Crystals that contain mercury: looking for a chosen Young's modulus

We look for a crystal with a Young's modulus of 44.74 GPa, give or take 1.00 GPa, among 11 crystals that contain mercury. The Young's modulus is computed for one candidate after another, with PET-OMat-S in UPET 0.3.1. From earlier calculations, the mean nearest-neighbour distance is already known for every candidate:

```
candidate	mean nearest-neighbour distance (Å)
Zn2CdHgS4 (P1)	2.41
Cd3HgTe3S (P3m1)	2.76
Cu2HgGeTe4 (I-42m)	2.64
Mg2HgSeS2 (P3m1)	2.52
CdHg5Se6 (Pm)	2.71
Mg3Hg (Cu3Au type)	3.12
LiMgHgPd (F-43m)	2.83
Na4Li8HgPb3 (Pm-3m)	2.99
Ni4Hg3Sn3 (P2/m)	2.64
NaGdInHg (P4/nmm)	3.22
Cd2HgSe2S (Imm2)	2.62
```

Among crystals that contain mercury, a larger mean nearest-neighbour distance has mostly gone with a lower Young's modulus in earlier results. We use that to guide the choice. The search begins with Cd2HgSe2S. Its Young's modulus is 40.18 GPa. That is too low, so a crystal with a smaller mean nearest-neighbour distance is next: Mg2HgSeS2, whose mean nearest-neighbour distance is 2.52 Å. It gives 45.14 GPa. This is the crystal we were looking for, so the search stops here.